Locating a crystal with a set maximum zone-centre phonon frequency without LO shift among crystals that contain carbon

Which of 11 crystals that contain carbon has a maximum zone-centre phonon frequency without LO shift of 598.2 cm⁻¹, within 7.0 cm⁻¹? Candidates are run in turn with PET-OMat-S in UPET. Table of mean nearest-neighbour distances for all candidates, taken from earlier calculations:

\begin{tabular}{lrr}
\hline
candidate & structure & mean nearest-neighbour distance (Å) \\
\hline
Si2GeSnC2 & Imm2 & 2.075 \\
Si5Sn2C & Pm & 2.222 \\
Nb3V2CN4 & R-3m & 2.155 \\
ScGa3C3 & P-6m2 & 2.031 \\
NbCd2C2 & Imm2 & 2.206 \\
ZrHf2CN2 & P3m1 & 2.264 \\
YMnC & P4/nmm & 2.257 \\
LiHgB2C2 & P-3m1 & 1.922 \\
Mg2MnNi4RhC2 & I4/mmm & 2.075 \\
Ge3C & P-6m2 & 2.126 \\
ZrHf5CN5 & Cm & 2.254 \\
\hline
\end{tabular}

Among crystals that contain carbon, a larger mean nearest-neighbour distance has mostly gone with a lower maximum zone-centre phonon frequency without LO shift in earlier results, and the search uses this to choose the next candidate.

Starting with LiHgB2C2, the calculated maximum zone-centre phonon frequency without LO shift is 779.8 cm⁻¹. Above target. The next candidate, Ge3C, has a larger mean nearest-neighbour distance of 2.126 Å and returns 726.7 cm⁻¹. The value exceeds the target. Next is ZrHf2CN2, which has a larger mean nearest-neighbour distance (2.264 Å). Result: 598.1 cm⁻¹. This is the crystal that was looked for, and the search ends.